### On locating a prescribed band gap among crystals of space group R3c

The following question is considered: which of 8 crystals of space group R3c has a band gap of 7.2 eV, within 0.1 eV? The band gap is obtained with G0W0@PBE in VASP, one candidate after another. Relaxation of the crystal structures had been carried out with r2SCAN before the present calculations were made. Values of the mean atomic mass, known beforehand for every candidate, are collected in the following table.

| candidate | mean atomic mass (u) |
|---|---|
| TiRuO3 | 39 |
| AlInS3 | 48 |
| LiNbO3 | 30 |
| ScAlO3 | 24 |
| ZnGeO3 | 37 |
| GaInO3 | 47 |
| AlGaS3 | 39 |
| AlInO3 | 38 |

The selection makes use of the observation, from earlier results for crystals of space group R3c, that a higher mean atomic mass is mostly accompanied by a smaller band gap. For the first candidate, ZnGeO3, the calculation gives 3.6 eV. Since the value falls short of the target, a candidate with a lower mean atomic mass is chosen, namely ScAlO3 (24 u). The calculation yields 7.2 eV. This crystal meets the target of 7.2 eV within the tolerance and is thus the one that was sought. The search required two runs.